I want the density of states near the Fermi level of HfWN2 (P-6m2) to come to 0.226 states/eV per atom, within 0.010 states/eV per atom, and I search for the biaxial strain in the (0001) plane that achieves this with PBE calculations in GPAW with local orbitals. Keep in mind that the calculations cover just -2.4, -1.2, 0, +1.2 and +2.4 %. Values in between were not computed.

The first calculation is at 0 %. It gives 0.292 states/eV per atom.
The value is above the target. With a single run I cannot tell the direction, so I try +2.4 % next and get 0.400 states/eV per atom.
A straight line through the last two runs reaches the target at about -1.5 %. The nearest setting available is -1.2 %, and it gives 0.228 states/eV per atom.
This meets the target of 0.226 states/eV per atom within the tolerance, and the search stops.